Ca3SnO (Pm-3m): choosing the shear strain between [001] and [110] to obtain a given mean nearest-neighbour distance

To find the shear strain between [001] and [110] that brings the mean nearest-neighbour distance of Ca3SnO (Pm-3m) to 2.587 Å within 0.001 Å, a series of PBEsol calculations was run in VASP 6.6.1. Calculations are, however, available only at 0, +1.2, +2.4 and +3.6 %, so the answer must be drawn from these settings alone.

At +1.2 %, the calculation yields 2.585 Å.

This is too low, and a single run does not show in which direction to proceed, so a second run is made at 0 %. It gives 2.587 Å. The target of 2.587 Å is thereby met to within the tolerance, and the search stops here.